Finding a crystal with the wanted mean nearest-neighbour distance among crystals that contain aluminium

Which of these 11 crystals that contain aluminium has a mean nearest-neighbour distance of 2.694 Å, within 0.030 Å? I calculated the mean nearest-neighbour distance with PET-OMat-S in UPET 0.3.1, one candidate at a time.

This table gives the mean atomic mass of each candidate, known before the search.

| candidate | structure | mean atomic mass (u) |
|---|---|---|
| AlIn6Sb5As2 | R3m | 105.32 |
| TaNbAl2O8 | Imm2 | 37.98 |
| Mg2AlCuS4 | I-42m | 33.42 |
| AlIn4As4P | Cm | 81.69 |
| Al2Ga2InSb5 | Cm | 91.70 |
| Al2GaPt2 | P3m1 | 102.77 |
| AlIn4BN6 | P3m1 | 48.43 |
| Ti2Al9Ni2Cu2 | P3m1 | 38.87 |
| Al7GaN8 | Pm | 23.17 |
| Al6AuSn | P4/mmm | 59.70 |
| BaZrAl8 | C2/m | 44.44 |

Among crystals that contain aluminium, a higher mean atomic mass has mostly gone with a larger mean nearest-neighbour distance in earlier results, so I let that guide which candidate to try. First candidate: Al7GaN8, with 1.904 Å. Since the result is below the target, I picked AlIn4As4P, with a higher mean atomic mass of 81.69 u. Its result is 2.588 Å. By a straight line through the two latest results, the target lies near a mean atomic mass of 90.76 u. So next is Al2Ga2InSb5, at 91.70 u: 2.710 Å. That is close enough to 2.694 Å, so the search ends with this crystal.